# Which crystal to pick among crystals that contain sodium for a target density

We looked for a crystal among 13 crystals that contain sodium whose density is 2.800 g/cm³, within 0.200 g/cm³, calculating one candidate at a time using r2SCAN in VASP. We already know the mean atomic mass for all candidates, as shown below.

```
candidate                  mean atomic mass (u)
Rb2NaAlF6 (Fm-3m)                         33.49
Na6AsPO8 (P23)                            23.24
Na2BrN (P-6m2)                            34.97
KNa3Te2O6 (P-3)                           38.27
NaNO2 (Imm2)                              17.25
NaNbO3 (R3c)                              32.78
NaSrHfNbO6 (F-43m)                        47.80
NaAgAs (P6_3/mmc)                         68.59
Na2Ta4O11 (R-3c)                          55.63
NaPbI3 (cubic perovskite)                122.18
NaIrS2 (P-3m1)                            69.83
Na3PN2O6 (Imm2)                           18.66
Na3TaO8 (I-42m)                           31.49
```

Within crystals that contain sodium, the mean atomic mass and the density have mostly risen together in earlier results: a higher mean atomic mass, a higher density. That helps decide where to look. The first candidate is Na2Ta4O11, whose density comes out at 7.653 g/cm³. Above the target, so the search turns to a lower mean atomic mass. For NaNO2, with a mean atomic mass of 17.25 u, the result is 2.240 g/cm³. A straight-line estimate through the last two results lands at a mean atomic mass of about 21.22 u. Since Na6AsPO8, at 23.24 u, is closest among the rest, it was run next and gave 2.921 g/cm³. The search is finished: this is the crystal that was sought, found after three runs.